Locating a prescribed maximum zone-centre phonon frequency without LO shift within crystals that contain indium

The aim is to find, among 9 crystals that contain indium, one with a maximum zone-centre phonon frequency without LO shift of 197.4 cm⁻¹, within 10.0 cm⁻¹. Candidates are calculated one after the other with SG4 in VASP.

The following table gives the mean atomic mass of each candidate, known before the search.

| candidate | mean atomic mass (u) |
|---|---|
| Ga2In5Sb7 (R3m) | 111.85 |
| InCdAsTe (R3m) | 107.44 |
| InCu2BSe4 (I-4) | 71.08 |
| Ga3InSb4 (P-43m) | 101.38 |
| Ga3InAs4 (P-43m) | 77.96 |
| Ga2In5As7 (R3m) | 88.43 |
| Ga2In5N7 (R3m) | 57.97 |
| Ga3InP4 (P-43m) | 55.99 |
| InCuSe2 (I-42d) | 84.08 |

Previous results on crystals that contain indium indicate that the maximum zone-centre phonon frequency without LO shift is mostly lower when the mean atomic mass is higher. This trend directs the search.

First, Ga3InAs4 is calculated. Result: 251.6 cm⁻¹. Since the value is above the target, the search moves to a higher mean atomic mass. InCuSe2, at 84.08 u, yields 212.1 cm⁻¹. By a linear estimate, the target corresponds to a mean atomic mass of about 86.36 u. Among the remaining crystals, Ga2In5As7 at 88.43 u is closest. It gives 252.2 cm⁻¹. The result for Ga2In5As7 runs against the expected trend. The mean atomic mass does not fully determine the outcome. Further candidates follow. Since the value is above the target, the search moves to a higher mean atomic mass. InCdAsTe, at 107.44 u, yields 203.9 cm⁻¹. This crystal is the one sought, and the search stops after four runs.